11 crystals of space group Pmmm are candidates. Goal: transverse speed of sound 2.18 km/s within 0.08 km/s. The transverse speed of sound of each is computed in turn with HSE06 in the unnamed plane-wave code. The mean nearest-neighbour distance of each candidate is known from earlier calculations:

| candidate | mean nearest-neighbour distance (Å) |
|---|---|
| Al4CoNi2Ir | 2.484 |
| HfTa3C4 | 2.230 |
| VPdPt | 2.671 |
| Al4CoNi2Cu | 2.472 |
| AlNiCuIr | 2.508 |
| NiCuPdSn | 2.662 |
| NiCuPdSb | 2.649 |
| NiCuPd4Sn2 | 2.700 |
| VNi4Mo | 2.486 |
| Ta3MoC4 | 2.202 |
| ZrTa3C4 | 2.232 |

For crystals of space group Pmmm, earlier results indicate that transverse speeds of sound mostly fall as mean nearest-neighbour distances rise. Candidates are chosen accordingly. The search begins with VPdPt, which gives 2.66 km/s. Too high. Next is NiCuPd4Sn2, with the larger mean nearest-neighbour distance of 2.700 Å, giving 2.22 km/s. This is the crystal that was sought. The search ends.